Using PET-OMAD-S in UPET, we work through 12 films with (0001) faces, one at a time, in search of a surface energy of 1.0 J/m² within 0.1 J/m². For each candidate, the mean nearest-neighbour distance is already known from earlier calculations:

| candidate | crystal structure | film | mean nearest-neighbour distance (Å) |
|---|---|---|---|
| NbGe2(0001) | P6_222 | 4.5 Å | 2.61 |
| Mg(0001) | R-3m | 13.0 Å | 3.17 |
| Rb3Sb(0001) | P6_3/mmc | 11.1 Å | 3.68 |
| Zn3Cu(0001) | P6_3/mmc | 8.6 Å | 2.61 |
| Ag(0001) | R-3m | 14.0 Å | 2.86 |
| GaRu3(0001) | P6_3/mmc | 4.3 Å | 2.57 |
| In2Se3(0001) | R-3c | 12.6 Å | 2.70 |
| VSi2(0001) | P6_222 | 10.5 Å | 2.46 |
| LiAg2(0001) | P-3m1 | 20.5 Å | 2.74 |
| Mn(0001) | hcp | 8.0 Å | 2.35 |
| ZnPd3(0001) | P6_3/mmc | 4.5 Å | 2.63 |
| SrIn3(0001) | P6_3/mmc | 5.0 Å | 3.20 |

Earlier results for films with (0001) faces show that those with a larger mean nearest-neighbour distance mostly have a lower surface energy. This guides the choice of candidates. The first candidate is GaRu3(0001), and its surface energy comes out as 1.9 J/m². We continue with Ag(0001), whose mean nearest-neighbour distance is larger at 2.86 Å, because the last result is too high. This yields 1.0 J/m². With this value within the tolerance, the search has found its crystal after two runs.